I want to find the share of In replaced by Al at which GaInSb2 (Cm) has a lattice parameter c of 10.51 Å, within 0.02 Å. For this I use MACE-MPA-0 in MACE. For this question I work with the settings 0, 25, 50, 75 and 100 % only, because those are the ones at which a run can be done.

At 25 % I obtain 10.69 Å.

That is too high, and a single run does not tell me which way to go, so I try 0 % next. This gives 10.77 Å.

From a straight line through the two latest points I estimate about 81 %. So I run at 75 %, the nearest setting available, and find 10.52 Å.

This is near enough to 10.51 Å, and the search is finished.

The table below lists all the runs I have just described, in the order in which I made them.

| share replaced (%) | c (Å) |
|---|---|
| 25 | 10.69 |
| 0 | 10.77 |
| 75 | 10.52 |